# Picking one of the films with (100) faces by its ionisation energy

The question was which of 10 films with (100) faces had an ionisation energy of 4.52 eV, within 0.09 eV. I calculated the ionisation energy for one candidate at a time with r2SCAN in VASP.

Values of band gap for all candidates were available from earlier calculations, as follows:

```
candidate	crystal structure	film	band gap (eV)
CdPb2S3(100)	Immm	8.0 Å	1.7
TiO2(100)	rutile	4.6 Å	3.6
ZrSe2(100)	Pca2_1	6.7 Å	1.1
BaCdSbF(100)	P4/nmm	9.1 Å	1.1
Sc2O3(100)	C2/m	11.3 Å	4.3
SrCaTi2O6(100)	I-42m	8.1 Å	2.8
Sr2GaSbO6(100)	I4/m	11.0 Å	1.5
InCl(100)	Cmcm	6.4 Å	2.1
Ga2In3As5(100)	Imm2	6.3 Å	0.7
Ag2HgGeSe4(100)	I-42m	5.9 Å	1.4
```

In earlier results for films with (100) faces, the ionisation energy was mostly higher when the band gap was larger, which I used to pick the next candidate. I started with Ag2HgGeSe4(100), which gave 5.89 eV. Since the value was too high, I went for ZrSe2(100), with a smaller band gap of 1.1 eV. It came out at 4.47 eV. With this crystal inside the tolerance, the search was complete after two runs.